# In (I4/mmm): setting the density by share of In replaced by Al

The question is which share of In replaced by Al brings the density of In (I4/mmm) to 4.276 g/cm³, within 0.200 g/cm³. Calculations with rSCAN in VASP answer it. The set of possible settings is limited to 0, 25, 50, 75 and 100 %.

At 0 %, the first result is 7.243 g/cm³. The first setting lay at the edge of the range. The resulting value was too high. The search could only continue in one direction. It continued with 25 %. The value there is 6.412 g/cm³. A straight line through the last two runs reaches the target near 89 %. The nearest available setting is 100 %. It gives 2.807 g/cm³. A straight line through the last two results points to roughly 69 %. The next run uses 75 %, the nearest setting. It yields 4.382 g/cm³. The result lies within the tolerance. No further runs are needed.